Calculations with GLLB-SC in GPAW are used to identify which of 11 crystals of space group Cm has a band gap of 3.0 eV, within 0.2 eV. The candidates are treated one at a time. All values refer to crystal structures that had been relaxed with PBE in an earlier step.

The mean atomic mass of each candidate is already known and is listed below.

| candidate | mean atomic mass (u) |
|---|---|
| Sc2AlGaO6 | 28.3 |
| Al5InP6 | 36.3 |
| Ga5BAs6 | 67.4 |
| SiGe2PbSe5 | 86.2 |
| Zn2CdSe2S | 72.2 |
| ScGa3O6 | 35.0 |
| Zn2CdO3 | 48.5 |
| Zn3CdHgPbSe6 | 99.2 |
| SiGe2PbS5 | 60.1 |
| SiGe2PbTe5 | 113.2 |
| GaAlN2 | 31.2 |

In earlier results for crystals of space group Cm, the mean atomic mass and the band gap mostly move in opposite directions: a higher mean atomic mass goes with a smaller band gap. This is used to select candidates.

Starting with SiGe2PbSe5, the calculation gives a band gap of 0.5 eV.

This is too low, so a crystal with a lower mean atomic mass is taken next: Zn2CdO3, whose mean atomic mass is 48.5 u. It gives 1.6 eV.

Since the value is too low, a candidate with a lower mean atomic mass follows, namely Sc2AlGaO6 with 28.3 u. The calculation gives 6.5 eV.

A straight line through the last two results puts the target at a mean atomic mass of about 42.7 u. Al5InP6 comes nearest among those left, at 36.3 u. It gives 3.0 eV.

This crystal is therefore the one sought, and the search ends.